Which of 13 single layers has an ionisation energy of 6.395 eV, within 0.090 eV? Candidates are calculated one at a time with HSE06 in VASP. No relaxation was part of these runs. The structures had already been relaxed with PBE. From earlier runs, the band gap of each candidate is as follows.

| candidate | band gap (eV) |
|---|---|
| ZrSn3Se8 | 0.9 |
| Zr3SnS8 | 0.9 |
| MnI2 | 3.3 |
| ZrHfSe2S2 | 1.4 |
| Bi4Sb2Te3Se6 | 1.3 |
| CuAuCl2O4 | 1.8 |
| MgSnI6 | 1.8 |
| MnBr2 | 4.2 |
| LaGdBr6 | 5.5 |
| ZrPtSe4 | 0.8 |
| ZnCdI4 | 3.2 |
| ZnBi2Te4 | 1.0 |
| Mo3Se4S2 | 2.0 |

Among single layers, a larger band gap has mostly gone with a higher ionisation energy in earlier results, so the choice is made with that in mind.

CuAuCl2O4 is calculated first and gives 7.811 eV. Too high. Next is ZrPtSe4, which has a smaller band gap (0.8 eV), giving 5.593 eV. The two most recent results, joined by a straight line, point to a band gap of roughly 1.2 eV. Bi4Sb2Te3Se6, with 1.3 eV, is the nearest remaining candidate, and its calculation gave 6.073 eV. Below target, so the next pick is ZrHfSe2S2, whose band gap, 1.4 eV, is larger. Result: 6.396 eV. Found it. This crystal meets the tolerance after four runs.